## Minimum direct gap among crystals that contain aluminium

Goal: a minimum direct gap of 1.8 eV, within 0.2 eV. Candidates: 13 crystals that contain aluminium. Method: PBE0@PBE in GPAW, one candidate per run. The crystal structures were relaxed beforehand with a different method, PBEsol.

The candidates and their known mean atomic mass are listed here.

```
candidate	mean atomic mass (u)
Ca2AlSbO6 (Fm-3m)	32
AlGa2Sb3 (Cm)	89
AlBiO3 (I4/mcm)	57
Al2GaBN4 (I-4)	24
BaAlGaBr2O3 (P-62c)	55
Al3InN4 (Pm)	31
Al2GaAsP2 (Cm)	43
AlN (NiAs type)	20
CdAl2O4 (spinel)	33
AlB2N3 (Cmc2_1)	15
AlGaInAs3 (Cm)	73
GaAlN2 (Pna2_1)	31
AlInAs2 (R3m)	73
```

We choose by mean atomic mass. For crystals that contain aluminium, a higher mean atomic mass has mostly gone with a smaller minimum direct gap.

CdAl2O4 is calculated first. Its minimum direct gap is 5.1 eV. Too high. Next is AlGaInAs3, whose mean atomic mass is higher (73 u). The result is 1.9 eV. This crystal matches the target. The search ends.